### Finding the biaxial strain in the (001) plane that gives ZrSi2GeO8 (C2/m) a target band gap

Using HSE06@PBE in GPAW, we looked for the biaxial strain in the (001) plane at which the band gap of ZrSi2GeO8 (C2/m) equals 5.109 eV to within 0.010 eV. The geometries were taken from an earlier relaxation with r2SCAN. Only the settings 0, +0.8, +1.6 and +2.4 % are available for runs, so the search is limited to these.

A first run at 0 % comes out at 5.151 eV.

Since the extreme setting we began with gave a value that was too high, the search could only proceed in one direction. Running +1.6 % next gave 5.037 eV.

From a straight line through the previous two points, the target should lie at roughly +0.59 %. Running at the nearest setting, +0.8 %, gives 5.104 eV.

This meets the tolerance, and the search is finished.